Among 10 crystals that contain gallium, we search for one whose minimum optical phonon frequency equals 56.3 cm⁻¹ to within 6.0 cm⁻¹. Each candidate is calculated in turn with PBEsol in VASP.

The bulk modulus of every candidate is already known from earlier calculations and is collected below.

```
candidate  structure  bulk modulus (GPa)
AlGaInAs3       Imm2                65.2
GaIn4As4P      I-4m2                59.8
GaInAsN         Pmm2                90.9
AlGa4Sb5       I-4m2                52.2
Ta3GaRu2      P4/mmm               208.2
Cr2Ga         I4/mmm               211.2
GaTlAsP         Pmm2                61.7
GaCuS2        P4/mmm               104.3
Y2GaAg        P4/mmm                73.3
AlGaO3           R3c               229.7
```

The choice of candidates is guided by earlier results for crystals that contain gallium, in which a higher bulk modulus usually came with a higher minimum optical phonon frequency.

The first candidate is Cr2Ga, and its minimum optical phonon frequency comes out as 209.7 cm⁻¹.

Since the value is too high, we move to a crystal with a lower bulk modulus, namely GaIn4As4P at 59.8 GPa. Its result is 40.2 cm⁻¹.

Fitting a straight line to the last two results places the target at a bulk modulus of about 74.2 GPa. Among those left, Y2GaAg with 73.3 GPa comes closest, and the calculation returns 96.6 cm⁻¹.

A linear estimate from the last two results suggests a bulk modulus near 63.7 GPa. The closest remaining candidate is AlGaInAs3, with 65.2 GPa, which yields 56.0 cm⁻¹.

That crystal meets the target within the tolerance, so the search concludes here, having taken four runs.